The task is to find the share of In replaced by Ga at which the mean nearest-neighbour distance of In2O3 (R-3c) reaches 2.05 Å, within 0.01 Å. We answer this with PBEsol calculations in VASP. The available settings are 0, 25, 50, 75 and 100 %. Nothing in between can be computed.

The first run, at 100 %, gives 1.93 Å. The first run, at the outermost setting, gave a value that is too low. With that, the search can only move in one direction. Next comes 75 %, with a result of 1.96 Å. A straight line through the last two runs reaches the target at about 0 %. The nearest setting available is 0 %, which gives 2.13 Å. A linear estimate from the last two runs points to about 35 %. We take 25 %, the closest available setting, and get 2.05 Å. That is close enough to 2.05 Å, and the search ends after four runs.